Target: density of states near the Fermi level of 0.376 states/eV per atom, tolerance 0.010 states/eV per atom, among 11 crystals that contain tantalum. Density of states near the Fermi level is computed per candidate, using SCAN in GPAW 26.7.0. Geometry came from a prior PBE+D3(BJ) relaxation.

Mean atomic mass, already available, per candidate:

| candidate | structure | mean atomic mass (u) |
|---|---|---|
| TaMoS4 | P-6m2 | 67.52 |
| TaMoS4 | Pm | 67.52 |
| TaS2 | CdI2 type | 81.69 |
| Ta2Se3S | Pm | 105.15 |
| TaWS4 | P-6m2 | 82.17 |
| TaS2 | P6_3/mmc | 81.69 |
| TaBiTe4 | P-6m2 | 150.05 |
| TaS2 | R3m | 81.69 |
| TaMoSe2S2 | P3m1 | 83.16 |
| TaMoTeSe3 | P3m1 | 106.90 |
| TaSeS | P6_3mc | 97.33 |

The choice follows a trend seen before in crystals that contain tantalum. A higher mean atomic mass there mostly means a higher density of states near the Fermi level. First candidate: TaS2 (R3m). Density of states near the Fermi level: 0.711 states/eV per atom. The result is above target, so TaMoS4 (P-6m2), with a lower mean atomic mass of 67.52 u, is next. It gives 0.375 states/eV per atom. Target met. This crystal ends the search after two runs.